Dependence of the electronic permittivity of GaN (wurtzite) on the strain along [0001] under uniaxial stress

For GaN (wurtzite), the strain along [0001] under uniaxial stress is varied until the calculated electronic permittivity equals 6.05 within 0.01. All runs use PBE in VASP. Calculations are available only at the settings -2, -1, 0, +1 and +2 %.

At 0 %, the first calculation yields 5.99. The first result falls short of the target. To learn which way the value changes, a second run is made at +2 %, and it yields 6.13. A straight line through the last two runs reaches the target at about +0.9 %. The nearest available setting is +1 %, which gives 6.05. Since this value is within the tolerance of the target value, no further runs are needed.

The following table summarizes every run in the order in which it was performed.

```
strain (%)  electronic relative permittivity
0                                       5.99
2                                       6.13
1                                       6.05
```